The target is a minimum optical phonon frequency of 87.1 cm⁻¹, within 4.0 cm⁻¹, and the candidates are 11 crystals that contain indium. Calculations with PET-OMat-S in UPET 0.3.1 are run for one candidate after another.

Earlier calculations provide the bulk modulus for every candidate, as shown in the following table.

| candidate | structure | bulk modulus (GPa) |
|---|---|---|
| AlIn2As2P5 | R3m | 55 |
| GaIn3Bi3As | Pmm2 | 34 |
| Sc2Ga3InN6 | P31m | 140 |
| In3Cu4Sn | Pmm2 | 68 |
| ScIn2N3 | Immm | 168 |
| Al2GaInNi4 | Pmmm | 141 |
| In4AuSb5 | Cm | 39 |
| Hf3InN4 | Pm-3m | 221 |
| InBN2 | P-4m2 | 199 |
| In4SbP2N | Pmm2 | 56 |
| In2SeN | R-3m | 87 |

Among crystals that contain indium, a higher bulk modulus has mostly gone with a higher minimum optical phonon frequency in earlier results. This trend guides the choice of candidates.

The first crystal to be calculated is InBN2, and the result is 239.9 cm⁻¹. The last result exceeds the target, so In4AuSb5 is calculated next, with a lower bulk modulus of 39 GPa. It gives 28.9 cm⁻¹. From the last two points, a straight line predicts a bulk modulus of roughly 83 GPa. The nearest remaining crystal is In2SeN, with 87 GPa. It yields 86.7 cm⁻¹. That meets the target of 87.1 cm⁻¹ within the tolerance, and the search stops after three runs.